**Screening films with (11-20) faces that contain oxygen for a given electron affinity**

The goal is a crystal with an electron affinity of 2.4 eV. A deviation of up to 0.2 eV is accepted. There are 8 films with (11-20) faces that contain oxygen to choose from. We calculate them one by one with HISS in the unnamed plane-wave code. The geometries come from an earlier relaxation with HSE06.

For each candidate, the band gap is known from earlier work. The table collects these results.

| candidate | crystal structure | film | band gap (eV) |
|---|---|---|---|
| La2MgHfO6(11-20) | R-3 | 5.7 Å | 5.52 |
| CoAs2O6(11-20) | P-31m | 7.2 Å | 4.57 |
| Y2ZnNiO6(11-20) | R-3 | 8.1 Å | 2.49 |
| La2MgMnO6(11-20) | R-3 | 11.0 Å | 3.84 |
| SrTa2O6(11-20) | P-31m | 5.3 Å | 6.71 |
| In2O3(11-20) | R-3c | 11.0 Å | 2.87 |
| ZnSiO3(11-20) | R-3 | 7.1 Å | 5.71 |
| CuScO2(11-20) | R-3m | 9.6 Å | 4.17 |

In earlier results for films with (11-20) faces that contain oxygen, the band gap and the electron affinity mostly move in opposite directions. A larger band gap thus points to a smaller electron affinity. This guides the choice.

The search begins with Y2ZnNiO6(11-20), which gives an electron affinity of 5.4 eV. Since the result is too high, La2MgHfO6(11-20) comes next. Its band gap of 5.52 eV is larger. The calculation gives 1.4 eV. A linear estimate from the last two results points to a band gap near 4.76 eV. The closest remaining candidate is CoAs2O6(11-20) (4.57 eV). Its result is 4.7 eV. The search ended without a match. The results so far and the search rule place the wanted crystal at a band gap between 4.57 eV and 5.52 eV. No untried candidate falls in that range. The closest result was that of La2MgHfO6(11-20), at 1.4 eV.